**Looking for the right band gap among crystals that contain lutetium**

Calculations with PBEsol in SIESTA 5.4.2 are made one candidate at a time, to find which of 9 crystals that contain lutetium has a band gap of 0.9 eV, within 0.2 eV.

Earlier calculations already give the mean nearest-neighbour distance of each candidate, as the table shows.

| candidate | mean nearest-neighbour distance (Å) |
|---|---|
| LuMgAlO4 (I4mm) | 1.869 |
| LuTa2AlO8 (Immm) | 1.960 |
| La2LuScO6 (Pm) | 2.133 |
| Lu2Pd2Sn (P4/mbm) | 2.805 |
| LiLuO2 (I4_1/amd) | 2.191 |
| Lu2Si2O7 (C2/m) | 1.741 |
| LuAu2 (cubic Laves) | 2.919 |
| Lu2Se3 (Immm) | 2.773 |
| LuBO3 (R-3c) | 1.556 |

Previous results offer a hint for crystals that contain lutetium: where the mean nearest-neighbour distance is larger, the band gap is mostly smaller.

First up is LuBO3, with a result of 5.0 eV. Too high, then. Next is Lu2Se3, whose mean nearest-neighbour distance of 2.773 Å is larger, and it yields 0.9 eV. This is the crystal the search was looking for, found after two runs.